Search for a chosen effective hole mass among crystals that contain nitrogen

Calculations with PBE in VASP 6.6.1 search 12 crystals that contain nitrogen for an effective hole mass of 0.74 mₑ, within 0.04 mₑ. One candidate is calculated at a time. All structures were first relaxed with LDA. The values were then calculated on these structures. For each candidate, the band gap was calculated earlier. These values appear below.

\begin{tabular}{lrr}
\hline
candidate & structure & band gap (eV) \\
\hline
ScGaInN3 & C2/m & 1.5 \\
Si3Ge3N8 & Imm2 & 2.3 \\
B2PN & Cm & 1.1 \\
Al4GaInN6 & P3m1 & 1.6 \\
Si3N4 & P31c & 4.7 \\
Si2GeN4 & P1 & 4.0 \\
Si9Ge3N16 & P1 & 4.2 \\
Al4InBN6 & P3m1 & 1.4 \\
Sc2AlGaIn2N6 & C2 & 2.3 \\
ScInN2 & Pmmn & 1.8 \\
Sc2AlGa3N6 & C2/m & 2.1 \\
YInN2 & R-3m & 1.9 \\
\hline
\end{tabular}

Earlier results for crystals that contain nitrogen suggest a rule. A larger band gap mostly comes with a larger effective hole mass. Candidates were chosen with this in mind. The first calculation, for ScInN2, gives 0.56 mₑ. This falls short of the target. Si3Ge3N8 is chosen next, since its band gap of 2.3 eV is larger. The result is 0.76 mₑ. This crystal is therefore the one sought.